## Biaxial strain in the (0001) plane required for a chosen band gap in Si5P6O25 (R-3)

Target: a band gap of 5.49 eV for Si5P6O25 (R-3), to within 0.03 eV, by varying the biaxial strain in the (0001) plane. Calculations were done with PBEsol in GPAW. The geometries used here come from an earlier relaxation with PBE. Only 0, +1.2, +2.4 and +3.6 % can be used as settings for the runs.

The run at 0 % comes out at 5.57 eV. Starting from an extreme setting gave a value above the target. That leaves only the settings on one side, and +2.4 % comes next, at 5.28 eV. Drawing a straight line through the last two results suggests about +0.7 %. The nearest setting we can use is +1.2 %, giving 5.44 eV. 5.49 eV falls between the results for 0 % and +1.2 %, two adjacent settings, but neither result is within the tolerance, so no setting qualifies. The best is +1.2 %, with 5.44 eV. A straight line between them meets the target at roughly +0.7 %.